At which pressure does the density of ScGaN2 (P3m1) come to 4.720 g/cm³ within 0.009 g/cm³? This was determined from a series of PBEsol calculations performed with VASP. Runs are available at 0, 1.5, 3 and 6 GPa and at no other settings.

We began at 0 GPa, which yields 4.633 g/cm³. The value obtained so far is too low. Since pressure raises the density, the next run was made at 1.5 GPa, which gives 4.677 g/cm³. From the last two runs, a linear estimate puts the target at approximately 3.0 GPa. At 3 GPa, the closest available setting, the value is 4.720 g/cm³. This meets the target within the tolerance, and the search is therefore complete.